The question is at which strain along [11-20] under uniaxial stress the transverse strain of AlGa2N3 (P3m1) reaches -0.63 %, within 0.06 %. I answered it with LDA calculations in the unnamed plane-wave code. Only -2.4, -1.2, +1.2 and +2.4 % are available as settings for the runs.

The first run, at -1.2 %, gives 0.30 %. So far the value is too high. The next setting follows from the fact that a crystal that is stretched in one direction usually shrinks across it, which points to +1.2 %. Its result is -0.30 %. A straight line through the last two runs reaches the target at about +2.5 %. The nearest available setting is +2.4 %, which gives -0.61 %. The value is acceptably close to -0.63 %, so no further runs are needed.